Calculations with WC in Quantum ESPRESSO are used to locate the biaxial strain in its plane at which WS2 (single layer) has a film height of 3.09 Å, within 0.01 Å. Calculations are available only at -2, -1, 0, +1 and +2 %.

A first calculation at 0 % yields 3.14 Å.

This is too high, and a single run does not show which direction lowers it, so a second run is made at +2 %. It gives 3.09 Å.

The target of 3.09 Å is met at +2 %, where the value is 3.09 Å. The search required two runs.